r2SCAN calculations in VASP locate the pressure that gives CoSi (P2_13) a change in volume per atom of -2.91 %, within 0.10 %. We can run calculations only at 2, 4, 6 and 8 GPa.

A first calculation at 2 GPa returns -0.79 %. The search opens at the extreme end of the range, and the result there is too high. That leaves settings on one side only. We run 6 GPa next and obtain -2.27 %. The linear estimate from the last two runs puts the target near 7.7 GPa. We run the closest setting, 8 GPa, and get -2.97 %. That result meets the tolerance, and the search ends after three runs.